Here the question is at what pressure the mean nearest-neighbour distance of Ca2ScNbO6 (P4/mmm) comes to 2.1192 Å within 0.0008 Å, and it is answered by MACE-MPA-0 calculations run in MACE. Runs are restricted to 0, 1.5, 3 and 4.5 GPa.

Starting at 0 GPa, the calculation yields 2.1307 Å. So far the result is too high, and pressure usually brings the atoms closer together. The search therefore moves to 3 GPa, where the value is 2.1194 Å. That is close enough to 2.1192 Å, and the search concludes after two runs.